**Strain along [111] under uniaxial stress as a control on the mean nearest-neighbour distance of Al2Au (antifluorite)**

Using PET-OMAD-S in UPET, we look for the strain along [111] under uniaxial stress that brings the mean nearest-neighbour distance of Al2Au (antifluorite) to 2.5945 Å, allowing a tolerance of 0.0006 Å. It should be kept in mind that the calculations were restricted to -1, -0.5, 0, +0.5 and +1 %.

We begin at 0 %, where the calculation yields 2.6001 Å. The current value is too high, and the physics offers a clear guide here: stretching a crystal usually moves its atoms apart. Following this, the search turns to -0.5 %, where the value is 2.5941 Å. That result is close enough to the target, so no further runs are needed. In total the search took two runs.